Tuning the uniaxial stress of Sr2NiTeO6 (I4/m) through the strain along [001] under uniaxial stress

The uniaxial stress of Sr2NiTeO6 (I4/m) should come to 1.25 GPa, within 0.10 GPa. The question is which strain along [001] under uniaxial stress achieves this, and PBE calculations in the unnamed code settle it. Runs were possible at a fixed set of values, namely -1, -0.5, +0.5 and +1 %.

At +0.5 %, the first calculation yields 0.63 GPa.

So far the value is too low. Physics tells us that more stretching needs more tensile stress. That points the search toward +1 %. The run there gives 1.23 GPa. That is within the tolerance, so the search ends here.